From 10 crystals that contain lead, a crystal is to be identified whose maximum zone-centre phonon frequency without LO shift is 157.4 cm⁻¹, within 20.0 cm⁻¹. The maximum zone-centre phonon frequency without LO shift is obtained one candidate at a time from PBE calculations in Quantum ESPRESSO. The table below lists the volume per atom of each candidate, as obtained in earlier calculations.

| candidate | structure | volume per atom (Å³) |
|---|---|---|
| Ba2TiPbO6 | Fm-3m | 14.6 |
| Ti2SnPbO6 | P4mm | 14.0 |
| CsPbI3 | cubic perovskite | 52.4 |
| MnPbO4 | Cmmm | 12.0 |
| HfAl2PbO6 | P4/mmm | 10.4 |
| CaPbO2 | Pmma | 16.8 |
| Cs2PbCl6 | Fm-3m | 35.4 |
| SiPbC2 | P-4m2 | 14.1 |
| SiPb2O4 | I4/mmm | 13.4 |
| SiPbC2 | P3m1 | 14.3 |

Among crystals that contain lead, the maximum zone-centre phonon frequency without LO shift has in earlier results mostly fallen as the volume per atom rises, and the search is guided accordingly.

The first candidate is SiPbC2 (P3m1), whose maximum zone-centre phonon frequency without LO shift comes out as 778.3 cm⁻¹. As the value exceeds the target, the next candidate should have a larger volume per atom. This is Cs2PbCl6, at 35.4 Å³, which gives 247.7 cm⁻¹. Since the value is too high, a candidate with a larger volume per atom is chosen, namely CsPbI3 (52.4 Å³). The calculation gives 62.4 cm⁻¹. Since the required volume per atom should lie between 35.4 Å³ and 52.4 Å³, as the results and the guiding rule indicate, and since no untried candidate has a volume per atom in that interval, the search closes without a result. The closest value found was Cs2PbCl6's, 247.7 cm⁻¹.